The task is to find the biaxial strain in the (100) plane at which TiVGe2 (Pmm2) has a strain normal to the plane of -3.08 %, within 0.40 %. The calculations use PET-OMAD-S in UPET. Results can be obtained at -3, -1.5, +1.5 and +3 % only.

The first run is at +1.5 % and gives -1.82 %. So far the value is too high. It is known that a crystal that is stretched in a plane usually gets thinner across it. This points to +3 % as the next setting. The result is -2.86 %. This lies within the tolerance. The search ends after two runs.